Calculations with LDA in GPAW 26.7.0 were used to determine the biaxial strain in the (0001) plane at which AlN (wurtzite) attains a density of 3.391 g/cm³, within 0.006 g/cm³. Within this study, runs can be made at -2.4, -1.6, -0.8 and 0 % and at no other setting.

Starting from 0 %, we obtain 3.314 g/cm³.

At this stage the result was too low. It is known that stretching a crystal usually lowers its density, so -1.6 % was chosen next, giving 3.390 g/cm³.

The result agrees with the target of 3.391 g/cm³ within the tolerance, so the search stopped here.